Goal: find the pressure at which Na2SbH2Cl (Pm) has a mean nearest-neighbour distance of 2.1471 Å, give or take 0.0070 Å. Method: PBE in VASP. For this check, the available settings are 0, 1, 2, 3 and 4 GPa, so the answer has to come from one of those.

Starting point 0 GPa, result 2.2491 Å.

Pressure usually brings the atoms closer together. Given that the value is too high, 2 GPa is the sensible next setting, and it gives 2.1482 Å.

This one is inside the tolerance, and the search ends with two runs.